PET-MAD-S 1.6 calculations in UPET are used to find at which biaxial strain in the (010) plane the density of ZnAl4Ag2Pd (Amm2) equals 6.38 g/cm³, within 0.01 g/cm³. Calculations can be carried out only at the following settings: -1.6, -0.8, 0, +0.8 and +1.6 %.

A first run at -0.8 % yields 6.46 g/cm³. Because stretching a crystal usually lowers its density, a value that is too high indicates which side to search next. The choice is 0 %, giving 6.44 g/cm³. A straight line through the last two runs reaches the target at about +2.40 %. The nearest available setting is +1.6 %, which gives 6.38 g/cm³. Here the result falls within the tolerance, which concludes the search.

The table below gives every run from this study in the order it was carried out.

```
strain (%)  density (g/cm³)
-0.8                   6.46
0                      6.44
1.6                    6.38
```